## A search among crystals that contain zinc for a specified minimum direct gap

This brief records a search among 11 crystals that contain zinc for a minimum direct gap of 2.479 eV (tolerance 0.080 eV). Each candidate is calculated in turn with the unnamed plane-wave code at the r2SCAN level.

Earlier calculations provide the volume per atom for every candidate, as given in the following table.

| candidate | volume per atom (Å³) |
|---|---|
| ZnHgSe2 (P6_3mc) | 25.962 |
| ZnCd3S4 (I-42m) | 23.783 |
| ZnCdSe2 (Pmn2_1) | 25.622 |
| ZnTeH4N2 (P2_1) | 13.295 |
| Mg2ZnCdSe4 (I-42m) | 25.937 |
| Zn3CdSeS3 (R3m) | 21.699 |
| MgZnSe2 (Pmc2_1) | 24.523 |
| ZnBiAsSe (R3m) | 29.671 |
| ZnCu2SiS4 (Pmn2_1) | 17.917 |
| ZnCd3Se2S2 (Cmm2) | 25.448 |
| MgZn2Se3 (Pmm2) | 23.891 |

For crystals that contain zinc, previous results indicate that the minimum direct gap is mostly smaller where the volume per atom is larger. The choice of candidates is guided accordingly.

Calculation begins with Mg2ZnCdSe4, which gives 2.240 eV. The result is too low, so a crystal with a smaller volume per atom is taken next: MgZnSe2, with a volume per atom of 24.523 Å³. It gives 2.505 eV. This crystal therefore meets the requirement, and the search concludes after two runs.